The ionisation energy of films with (10-10) faces and a search for a set value

We search 15 films with (10-10) faces for an ionisation energy of 5.116 eV, allowing 0.060 eV. One candidate at a time is calculated with r2SCAN in VASP.

Table: band gap for each candidate, taken from earlier calculations.

| candidate | crystal structure | film | band gap (eV) |
|---|---|---|---|
| CdSe(10-10) | wurtzite | 11.4 Å | 1.555 |
| Al5GaN6(10-10) | P31m | 4.7 Å | 2.416 |
| InSb(10-10) | wurtzite | 4.0 Å | 1.406 |
| YAuO2(10-10) | P6_3/mmc | 12.2 Å | 3.006 |
| HgSe(10-10) | P3_121 | 9.8 Å | 1.510 |
| AlInCu2O4(10-10) | P-3m1 | 10.6 Å | 0.681 |
| SiC(10-10) | wurtzite | 13.3 Å, H-capped | 2.995 |
| BN(10-10) | wurtzite | 11.0 Å | 4.386 |
| AcN(10-10) | wurtzite | 14.7 Å | 0.224 |
| AlN(10-10) | wurtzite | 13.6 Å | 3.225 |
| GaSb(10-10) | wurtzite | 3.7 Å | 1.464 |
| MgTe(10-10) | P6_422 | 14.2 Å | 2.081 |
| ZnTe(10-10) | P6_3mc | 7.4 Å | 1.869 |
| Mg3Se2S(10-10) | P-3m1 | 9.8 Å | 1.077 |
| CdPbSeS(10-10) | P6_3mc | 7.1 Å | 1.970 |

For films with (10-10) faces, earlier results link band gap and ionisation energy: where the band gap is larger, the ionisation energy is mostly higher. This trend guides the choice.

The calculation for CdSe(10-10), the first candidate, gives 5.959 eV. This is too high, so the next candidate has a smaller band gap: Mg3Se2S(10-10), at 1.077 eV. It gives 4.516 eV. From a straight line through the two latest results, the target lies at a band gap of roughly 1.276 eV. We take InSb(10-10), with 1.406 eV, and obtain 5.032 eV. Joining the last two results by a straight line gives a band gap of about 1.460 eV. Among those left, GaSb(10-10), at 1.464 eV, is nearest. Its result is 5.145 eV. This is the crystal sought. It was found after four runs.